**Screening crystals of three elements for a given minimum direct gap**

Problem: which of 16 crystals of three elements has a minimum direct gap of 5.0 eV within 0.2 eV? The minimum direct gap is calculated one candidate at a time with HSE06+D3(BJ) in the unnamed plane-wave code. Before the calculations reported here, each structure was relaxed using r2SCAN+D3(BJ).

For every candidate the mean atomic mass is available in advance:

| candidate | structure | mean atomic mass (u) |
|---|---|---|
| Zn2In2S5 | R3m | 57.9 |
| MgH6C2 | P2_1/c | 6.0 |
| H2Se6C7 | P-1 | 37.3 |
| ZrHfS4 | P-3m1 | 66.3 |
| HfSnS4 | P-3m1 | 70.9 |
| H2C7O6 | P-1 | 12.1 |
| CuC2N3 | Cmcm | 21.6 |
| H8C16O3 | P2_12_12_1 | 9.2 |
| LiC2N3 | Cmcm | 12.2 |
| H2C7S6 | P-1 | 18.6 |
| Bi2SeO5 | Aem2 | 72.1 |
| ZnH6C2 | P2_1/c | 10.6 |
| HfTiS4 | P-3m1 | 59.1 |
| Te3H8C16 | P2_12_12_1 | 21.6 |
| WMo3S8 | Imm2 | 60.7 |
| Sn4Se7S | Cm | 88.3 |

Earlier results for crystals of three elements show that those with a higher mean atomic mass mostly have a smaller minimum direct gap. This guides the choice of the next candidate.

1. The first run, on H2Se6C7, yields 1.8 eV.
2. Too low. Next: H8C16O3, with a lower mean atomic mass (9.2 u). Result: 3.8 eV.
3. The result falls short of the target. The next candidate has a lower mean atomic mass: MgH6C2 (6.0 u), giving 4.9 eV.

This is the crystal sought. The search is complete after three runs.